Here we search for the biaxial strain in the (110) plane that brings the volume per atom of CeMo2Si2C (P4/mmm) to 15.77 Å³, to within 0.02 Å³. Each trial is a calculation with PBEsol in CP2K. Only 0, +0.5, +1 and +1.5 % are available as settings for the runs, and any answer must be chosen from among them.

The first run is made at 0 % and gives a value of 15.59 Å³. With a value that is too low, we can use what physics tells us to pick the next setting. In this case stretching a crystal usually gives it more volume, which points toward +1 %, and that setting gives 15.78 Å³. The result lies within the tolerance, which means the search is finished. Reaching 15.77 Å³ took two runs.